# A search among films that contain oxygen for a given ionisation energy

An ionisation energy of 7.272 eV, within 0.100 eV, is to be found among 13 films that contain oxygen. Calculations with HSE06 in VASP 6.6.1 are carried out for one candidate at a time. Prior to these calculations, the structures had been relaxed with PBE. From earlier calculations, the band gap is known for each of the candidates. The table below gives these values.

```
candidate      crystal structure                     film  band gap (eV)
AlGa3O6(100)                   –  12 Å, Al at the surface           4.09
ZrSiN2O(010)                  Cc                    8.6 Å           3.67
YTaO4(100)                 I-4m2                    8.0 Å           5.03
ZrTiO4(001)                 P2_1                   10.3 Å           3.88
ZnO(11-20)              wurtzite                    9.9 Å           2.83
Cu2O(111)                  Pn-3m                    7.4 Å           1.88
SiGeO4(110)               C222_1                    5.1 Å           5.94
Mg5Zn2O7(110)                  –  10 Å, Zn at the surface           2.65
Bi2SeO2(100)              I4/mmm                    3.9 Å           2.27
ZrSiO4(001)               I4_1/a                   10.6 Å           5.67
HfTiO4(001)                 P2/c                    5.1 Å           4.46
Mg3ZnO4(110)              P4/mmm                    4.3 Å           3.75
LaLuO3(11-20)               P3m1                    3.8 Å           4.14
```

For films that contain oxygen, a larger band gap has mostly been found to go with a higher ionisation energy in earlier results, and the choice of the next candidate is guided accordingly.

For the first candidate, Mg5Zn2O7(110), the calculation gives 6.711 eV. To raise the result, a crystal with a larger band gap is required, and ZnO(11-20), with 2.83 eV, is selected. It gives 7.245 eV. The result lies within the tolerance of the target, so this is the crystal that was looked for, and the search is concluded after two runs.